## Static permittivity of Na4B2O5 (C2/c) as a function of biaxial strain in the (100) plane

For Na4B2O5 (C2/c), the static permittivity depends on the biaxial strain in the (100) plane. This search finds the biaxial strain in the (100) plane that gives a static permittivity of 7.48, within 0.06. The calculations are done with PBE in VASP. Calculations are restricted to the settings -1, 0, +1 and +2 %.

A first calculation is made at 0 %. It returns 7.06.

The value is too low. One run is not enough to know which way to go. A second run at +2 % provides this. It gives 7.92.

The last two results define a straight line. This line meets the target at about +1.0 %. The next run uses the nearest setting, +1 %, and gives 7.46.

The target of 7.48 is reached within the tolerance. The search stops after three runs.